The biaxial strain in the (110) plane at which TaRu (P4/mmm) reaches a chosen density

For TaRu (P4/mmm), the density is to be brought to 15.03 g/cm³, within 0.02 g/cm³, by choosing the biaxial strain in the (110) plane. Calculations with PBEsol in Quantum ESPRESSO 7.5 at different settings settle the question. Here the available settings are -1, 0, +1 and +2 %, and results exist for no others.

The first run, at 0 %, gives 15.15 g/cm³. The result up to now is too high. It is known that stretching a crystal usually lowers its density, so the setting should be changed in that sense, and we therefore try +2 %, obtaining 14.92 g/cm³. Taking the last two runs as points on a straight line puts the target at roughly +1.0 %. Running at +1 %, as near to that as the settings allow, gives 15.03 g/cm³. That is close enough to the target, and the search is complete after three runs.